We want the strain along [11-20] under uniaxial stress that brings the minimum direct gap of Si (P6_3/mmc) to 1.060 eV, to within 0.010 eV. Calculations with PW91 in GPAW 26.7.0 are used to find it. Before these calculations, the structures had been relaxed with r2SCAN. In this workflow the setting can take the values 0, +0.5, +1 and +1.5 % and nothing in between.

A first run at 0 % yields 1.127 eV.

With the first result too high and the first setting already at the edge of the range, there is only one direction left to search. Running +1 % next gives 1.001 eV.

The linear estimate from the last two runs is about +0.53 %, so the next run is at +0.5 %, the nearest available setting. It gives 1.066 eV.

Since this is close enough to 1.060 eV, within the tolerance, no further runs are needed. The search took three runs in total.